Among 13 crystals of space group I-4m2, one is sought whose band gap equals 5.1 eV within 0.2 eV. The candidates are calculated one after the other with HSE06 in VASP. The geometries used here come from a relaxation carried out beforehand with PBE. Already known for all candidates is the mean atomic mass, listed in the table below.

| candidate | mean atomic mass (u) |
|---|---|
| Mg4CdSe5 | 60 |
| Hg5TeS4 | 126 |
| Be4CdSe5 | 54 |
| Al2InP2N | 41 |
| Ga2InSb2As | 95 |
| Sc2GeTe4 | 96 |
| Hg5TeSe4 | 145 |
| Al3SbAs2 | 59 |
| Zr2TiSiO8 | 32 |
| Zn2CdS3 | 57 |
| LuNbSi2O8 | 38 |
| Al3Sb2N | 56 |
| Cd5TeSe4 | 101 |

The choice is guided by earlier results for crystals of space group I-4m2: where the mean atomic mass is higher, the band gap mostly takes a smaller value. The search begins with Al2InP2N. Its band gap is calculated to be 1.0 eV. To raise the result, the search moves to a lower mean atomic mass: Zr2TiSiO8, with 32 u, gives 5.2 eV. This lies within the tolerance, and the crystal is accordingly the one sought.